This part of the report searches for the pressure that gives GaAs (zinc blende) a change in volume per atom of -9.02 %, within 0.30 %, based on calculations with PBEsol in CP2K. Only the settings 2, 4, 6 and 8 GPa were available for the runs.

The search begins at 4 GPa, where the result is -5.12 %. This is too high, and one run alone does not show which way to go, so a second run was made at 2 GPa, which gives -2.74 %. The last two runs give a straight line that meets the target at roughly 7.3 GPa, and the run at the closest available setting, 8 GPa, gives -9.09 %. Since this result lies within the tolerance, the search was complete after three runs.